Transverse speed of sound of PtSi (Pnma) as a function of share of Pt replaced by Pd

Task: find the share of Pt replaced by Pd at which PtSi (Pnma) has a transverse speed of sound of 2.830 km/s, within 0.030 km/s. The runs use r2SCAN in the unnamed plane-wave code. Runs are possible only at 0, 25, 50, 75 and 100 %.

Start at 75 %. The result is 2.906 km/s. The value is above the target. The direction is not yet known. A second run at 25 % gives 2.612 km/s. The results at 25 % and 75 % bracket the target. The next run is at 50 %, which lies in between. It gives 2.775 km/s. No available setting hits 2.830 km/s. It lies between the results for 50 % and 75 %, and both are outside the tolerance. The best is 50 %, with 2.775 km/s. A straight line between the two results gives about 60 %.